Searching crystals that contain nitrogen for a wanted mean nearest-neighbour distance

Goal: among 10 crystals that contain nitrogen, one with a mean nearest-neighbour distance of 2.179 Å, within 0.020 Å. I run PET-OMat-S in UPET 0.3.1 on the candidates one after the other. The table below gives the mean atomic mass of each candidate, which I already had.

| candidate | mean atomic mass (u) |
|---|---|
| Sc2AlIn3N6 (P2/m) | 45 |
| Hf2NbN3 (P-3m1) | 82 |
| B2PN (P3m1) | 17 |
| TaW7N8 (Fmm2) | 99 |
| Ge3N4 (P6_3/m) | 39 |
| Y2ScInN4 (R3m) | 49 |
| Al3Ga3As2N4 (P3m1) | 41 |
| NbVCN (P3m1) | 42 |
| YAl2GaN4 (P3m1) | 34 |
| Nb5N6 (P6_3/mcm) | 50 |

For crystals that contain nitrogen, earlier results suggest that when the mean atomic mass is higher, the mean nearest-neighbour distance is mostly larger as well. That guides my next pick.

For Ge3N4, the first candidate, the result is 1.852 Å.

The result is below the target, so I picked TaW7N8, with a higher mean atomic mass of 99 u. Result: 2.206 Å.

To bring the value down I chose Hf2NbN3, whose mean atomic mass of 82 u is lower. Its result is 2.231 Å.

I expected Hf2NbN3 to come closer, but it moved away. The mean atomic mass does not tell the whole story. To bring the value down I chose Nb5N6, whose mean atomic mass of 50 u is lower. Its result is 2.174 Å.

Close enough to 2.179 Å. This is the one.